# Finding the strain along [001] under uniaxial stress that gives NbP (I4_1md) the wanted density

To find out at which strain along [001] under uniaxial stress the density of NbP (I4_1md) equals 6.59 g/cm³ within 0.01 g/cm³, a series of PET-OMat-S+D3(BJ) runs was made in UPET 0.3.1. The available runs cover -2, -1, 0, +1 and +2 %, and nothing in between or beyond.

At −1 %, the first result is 6.63 g/cm³. So far the result is too high. We know that stretching a crystal usually lowers its density, so the search moves to 0 %. That run gives 6.59 g/cm³. That is within the tolerance, so the search stops here.